# Biaxial strain in its plane as a control parameter for the electron affinity of SnSe2 (single layer)

The target is an electron affinity of 5.27 eV for SnSe2 (single layer), with an accepted deviation of 0.01 eV. The required biaxial strain in its plane is found from a series of PBE calculations in CP2K. No setting other than -1.5, 0, +1.5 and +3 % can be used in a run.

At 0 %, a value of 5.35 eV is obtained in the first run.

As the value exceeds the target and the direction of change is not yet known, a further run at +3 % is carried out. It yields 5.49 eV.

A linear estimate places the target at about −1.7 %. Since −1.5 % is the nearest setting available, the next run is made there, with a result of 5.27 eV.

This result is accepted as within the tolerance, and the search is concluded.

For reference, all runs are tabulated below in order of execution.

| strain (%) | electron affinity (eV) |
|---|---|
| 0 | 5.35 |
| 3 | 5.49 |
| −1.5 | 5.27 |